Finding the pressure that gives Zn2Sn3O8 (C2/m) a wanted lattice parameter a

At which pressure does the lattice parameter a of Zn2Sn3O8 (C2/m) reach 9.7917 Å, within 0.0100 Å? This is answered with PBEsol calculations in VASP. Only the following settings can be run: 0, 1.5, 3 and 4.5 GPa.

Starting at 4.5 GPa, the value comes out as 9.6476 Å.

So far the result is too low. From physics we know that pressure usually shortens the lattice parameters. Following that, the next run is at 1.5 GPa, which gives 9.7927 Å.

That is close enough to the target 9.7917 Å, and the search ends after two runs.

For exactly 9.7917 Å, interpolation between the runs suggests a setting of about 1.52 GPa.